The question considered here is which of 13 crystals of space group Cmc2_1 reaches a formation energy of -3.0124 eV/atom to within 0.1000 eV/atom. Calculations in SIESTA 5.4.2 with PBE address it, candidate by candidate. Earlier calculations provide the mean nearest-neighbour distance for every candidate. These values are collected below.

```
candidate  mean nearest-neighbour distance (Å)
K2SiO3                                    1.99
K2S3                                      2.55
Ni4Si3Ge                                  2.31
PdPt2Se3                                  2.62
Sc2HfO5                                   2.05
AlIn2N3                                   2.05
BaNiF4                                    2.12
Sc2ZrO5                                   2.05
Sc2TiO5                                   1.97
LaTaN2F2                                  2.10
NiPt3Si4                                  2.39
MgCo2O3                                   1.93
LaSbO4                                    2.09
```

Among crystals of space group Cmc2_1, a larger mean nearest-neighbour distance has generally been found to accompany a higher formation energy in earlier results. The selection of candidates is guided accordingly.

Starting with Sc2ZrO5, the calculated formation energy is -3.5883 eV/atom. To raise the result, a candidate with a larger mean nearest-neighbour distance is selected, namely BaNiF4 (2.12 Å). It yields -2.9638 eV/atom. As this value is within the tolerance of the target, the search is concluded, and this crystal is the one sought.